The question is at which biaxial strain in the (001) plane the maximum atomic spin moment of AlFe2Mo (I4/mmm) reaches 1.085 μB, within 0.008 μB. I answered it with PBEsol calculations in VASP 6.6.1. For this one, runs can be done at 0, +0.75, +1.5 and +2.25 % and nowhere in between.

A first calculation at 0 % comes out at 0.981 μB. Since the opening run sat at an extreme of the available settings and fell short, there is only one direction left to go. The next choice is therefore +0.75 %, which gives 1.029 μB.

Fitting a straight line to the last two runs suggests +1.63 %. The closest setting on offer is +1.5 %, and the result is 1.081 μB. That meets the target within the tolerance, and the search ends here.